## Search among crystals of three elements for a prescribed density

LDA calculations in CP2K are used to identify, among 14 crystals of three elements, a crystal whose density equals 5.7 g/cm³ within 0.1 g/cm³. One candidate is calculated at a time.

Known values of the mean atomic mass are given for all candidates in the following table.

```
candidate,structure,mean atomic mass (u)
Zn4Se3S,P4/mmm,66.31
NaCrO2,R-3m,26.75
KZn9Co2,P6/mmm,62.12
Hg4TeSe3,Pmm2,145.86
LaGa3Cu,I4mm,82.33
SiGeN2,I-42d,32.18
Sc2ZnO4,spinel,31.33
Bi4IN,P3m1,162.80
GaIn4N5,Imm2,59.90
Al3Co2Ag,P2/m,51.11
Ge2SnC3,P3m1,50.00
In3As2P,I-4m2,87.55
HgCdTe2,P-4m2,142.05
SiCO4,F-43m,17.35
```

For crystals of three elements, it is known from earlier results that the density is mostly higher where the mean atomic mass is higher. This relation is applied when candidates are chosen.

SiCO4 is calculated first and gives 2.2 g/cm³. The value falls short of the target, so a candidate with a higher mean atomic mass is chosen. For In3As2P (87.55 u), 5.4 g/cm³ is obtained. A higher mean atomic mass is sought next because the value is too low, and HgCdTe2, with a mean atomic mass of 142.05 u, gives 7.0 g/cm³. The search was concluded without a match. Based on the results obtained and the selection rule applied, the sought crystal is expected to have a mean atomic mass between 87.55 u and 142.05 u, but no untried candidate falls within this interval. The closest result, 5.4 g/cm³, was obtained for In3As2P.